## The share of Mo replaced by Nb at which MoSiC2 (P3m1) reaches a set lattice parameter a

The target is a lattice parameter a of 3.135 Å for MoSiC2 (P3m1), with a tolerance of 0.001 Å. The setting varied is the share of Mo replaced by Nb. Each run uses r2SCAN in the unnamed plane-wave code. Calculations are available only at 0, 5.56, 11.11 and 25 %.

The search starts at 0 %. The result is 3.111 Å. A value that is too low came from the first run. That run used a setting at the end of the range. The remaining candidates all lie on one side. 11.11 % comes next. The result is 3.121 Å. A linear estimate gives about 26.7 %. The run is made at 25 %, as close as the settings allow. The result is 3.134 Å. This is within the tolerance. The search ends here.